# Crystals of space group R-3m with a chosen elastic constant C11

This entry searches 11 crystals of space group R-3m for one with an elastic constant C11 of 329 GPa, within 10 GPa. Each candidate is calculated in turn with PBEsol in the unnamed plane-wave code.

The table below lists the mean nearest-neighbour distance of each candidate, taken from earlier calculations.

| candidate | mean nearest-neighbour distance (Å) |
|---|---|
| CoNiS2 | 2.1213 |
| Ti2CO | 2.1096 |
| ZrSn3Se8 | 2.7005 |
| NiO | 2.0599 |
| ScInTe2 | 3.0072 |
| GeSn4 | 2.7222 |
| Li2HCl | 2.2915 |
| Cu5Pt3 | 2.6106 |
| YAuO2 | 2.0699 |
| CoNi2IrSi8 | 2.3189 |
| KAsO2 | 2.3270 |

Earlier results for crystals of space group R-3m show that those with a larger mean nearest-neighbour distance mostly have a lower elastic constant C11, which helps guide the choice. The search starts with ZrSn3Se8, which gives 56 GPa. The value falls short, so the search turns to NiO, whose mean nearest-neighbour distance is smaller at 2.0599 Å. Its result is 323 GPa. The result falls within the tolerance, so this crystal is the answer and no more candidates need checking.